For SiGeO4 (Cmmm), the strain along [010] under uniaxial stress is changed until the minimum direct gap comes to 6.309 eV, within 0.020 eV. Method: r2SCAN0. Program: VASP. Geometries were not relaxed here. They were taken from a relaxation with PBEsol. Runs are available only at 0, +1, +2 and +3 %.

First run: 0 %, giving 6.418 eV.

The first run sat at an extreme setting and came out too high. That leaves settings on one side only. +1 % is next. It gives 6.313 eV.

This meets the target of 6.309 eV. No further runs.